This search asks which strain along [0001] under uniaxial stress gives SiGeSn (P3m1) a transverse strain of 0.3 %, with a tolerance of 0.1 %. The answer comes from a series of calculations with PET-MAD-S 1.6 in UPET. Only -2.4, -1.2, +1.2 and +2.4 % are available as settings for the runs, and any answer must be chosen from among them.

A first run at -2.4 % gives us 0.5 %.

Since the result so far is too high and since a crystal that is stretched in one direction usually shrinks across it, the sensible next step is -1.2 %. Running it gives 0.2 %. That result is close enough to the target, 0.3 %, and the search ends after two runs.